The aim is to find the share of Zr replaced by Hf at which the lattice parameter a of Zr3SiO8 (P-43m) comes to 4.9760 Å, within 0.0020 Å, using PBEsol calculations in VASP 6.6.1. Calculations can be carried out only at the following settings: 0, 16.7, 50, 83.3 and 100 %.

A first run at 50 % yields 4.9900 Å.
To find the direction, a second run is made at 16.7 %, because the first value is too high. The result is 5.0041 Å.
The last two runs, joined by a straight line, put the target near 83 %. 83.3 % is the closest available setting and gives 4.9758 Å.
The search is complete, since this value is within the tolerance.